Locating the biaxial strain in the (001) plane at which GaIn2As3 (Imm2) reaches a set band gap

Using VASP with mBJ, we vary the biaxial strain in the (001) plane for GaIn2As3 (Imm2) until its band gap comes to 0.45 eV, within 0.01 eV. Structures used here come from earlier relaxations with PBE. The available runs cover -1, 0, +1 and +2 % and no other settings.

At 0 %, the first result is 0.52 eV. The first value is too high, and one point gives no direction. The run at +1 % returns 0.45 eV. The result is close enough to 0.45 eV, and no further runs are needed.